Finding the strain along [010] under uniaxial stress at which TiSi (Cmmm) reaches a target Fermi velocity

Using VASP with PBE, we search for the strain along [010] under uniaxial stress that gives TiSi (Cmmm) a Fermi velocity of 4.318 ×10⁵ m/s, accepting any result within 0.010 ×10⁵ m/s of this value. Runs are available at -1, 0, +1 and +2 % and at no other setting.

Starting at +1 %, we obtain 4.420 ×10⁵ m/s. Since the value is too high and a single point cannot indicate which way to proceed, a second run at 0 % follows. It gives 4.487 ×10⁵ m/s. From a straight line through the last two points, the target should lie at about +2.5 %. The closest setting that can be used is +2 %, which yields 4.312 ×10⁵ m/s. The run at +2 % gives 4.312 ×10⁵ m/s, which is within the tolerance, so the search is complete after three runs.